Among 9 crystals of three elements, we search for one with a band gap of 1.51 eV within 0.06 eV, calculating each candidate separately with PBEsol0 in VASP. All structures used here had first been relaxed with PBE+D3(BJ).

For every candidate, the mean atomic mass is known beforehand, as shown below.

```
candidate	structure	mean atomic mass (u)
La2GeI2	C2/m	120.8
TiSnS4	P-3m1	49.1
CdSnO2	P4mm	65.8
MgSnO2	P4mm	43.8
BiSbS3	P2_1/m	85.4
ScTaCl8	P2	51.0
Y2GeI2	C2/m	100.8
Sn4Se3S5	P3m1	72.7
Al4SeS3	P3m1	35.4
```

For crystals of three elements, earlier results show that a higher mean atomic mass mostly goes with a smaller band gap, and the choice of candidates followed this trend.

1. The first calculation, for Y2GeI2, gives 1.17 eV.
2. Because this is too low, we move to a lower mean atomic mass and calculate BiSbS3, whose mean atomic mass is 85.4 u. This gives 1.53 eV.

This crystal is therefore the one the search was looking for.